Using PET-OMat-S in UPET, we calculate the surface energy of 12 films that contain yttrium one by one until we find a surface energy of 1.14 J/m² within 0.06 J/m². From earlier calculations we have the following values of mean nearest-neighbour distance for the candidates.

```
candidate        crystal structure    film  mean nearest-neighbour distance (Å)
YCoC2(010)                    Amm2   4.5 Å                                 1.75
YS2(010)                      C2/m   6.4 Å                                 2.48
YAlGe(010)                    Cmcm  20.6 Å                                 2.82
Y2Pd2Pb(100)                P4/mbm   7.7 Å                                 2.90
Ba2YTaO6(110)                Fm-3m   6.0 Å                                 2.12
YCrO3(100)                    Pnma  11.0 Å                                 2.03
YScInN3(110)                  I4mm   4.7 Å                                 2.22
YCuAs2(100)                 P4/nmm   3.9 Å                                 2.57
YNbO4(010)                    C2/c  16.4 Å                                 1.96
YFeNiSi2(100)                I-4m2   3.8 Å                                 2.38
Y2Sc2Si3(11-20)              P-6m2   4.7 Å                                 2.66
YB4(100)                    P4/mbm   7.0 Å                                 1.87
```

Earlier results for films that contain yttrium show that those with a larger mean nearest-neighbour distance mostly have a lower surface energy. We use this to decide which candidate to try next.

Our first candidate, Y2Pd2Pb(100), gives 0.98 J/m².

As the value falls short of the target, the next candidate is chosen with a smaller mean nearest-neighbour distance. This is YAlGe(010) (2.82 Å), which yields 1.16 J/m².

This is the crystal that meets the target of 1.14 J/m², so the search is complete.